### Screening crystals that contain phosphorus for a target minimum direct gap

This entry records a search among 13 crystals that contain phosphorus for one with a minimum direct gap of 0.65 eV, within 0.04 eV. Candidates are calculated one after another with PW91, using FLEUR. Before these calculations, the structures had been relaxed using PBEsol. The table below gives the known mean atomic mass of every candidate.

```
candidate          mean atomic mass (u)
Al2InAsP2 (P3m1)                     51
GaP (wurtzite)                       50
GaInP2 (P-4m2)                       62
InP (zinc blende)                    73
AlInAsP (Pmm2)                       62
ZnSnP2 (I-42d)                       62
Al2AsP (P-4m2)                       40
KPb2PCl2 (P-6m2)                     93
Ca6P2TeC (P4/mmm)                    44
Ga2InP3 (P3m1)                       58
ZnGeP2 (I-42d)                       50
AlP (zinc blende)                    29
Al4SbAs2P (Pmm2)                     51
```

For crystals that contain phosphorus, previous results suggest that the minimum direct gap is mostly smaller when the mean atomic mass is higher, and the candidates are chosen with this in mind.

The first calculation, for GaP, gives a minimum direct gap of 1.37 eV.

This is too high, so a crystal with a higher mean atomic mass is tried next: GaInP2, whose mean atomic mass is 62 u. It gives 0.95 eV.

The last two results, joined by a straight line, reach the target at a mean atomic mass of approximately 71 u. The next candidate is therefore InP (73 u), giving 0.63 eV.

This crystal is therefore the one that was looked for, and no further candidates need checking.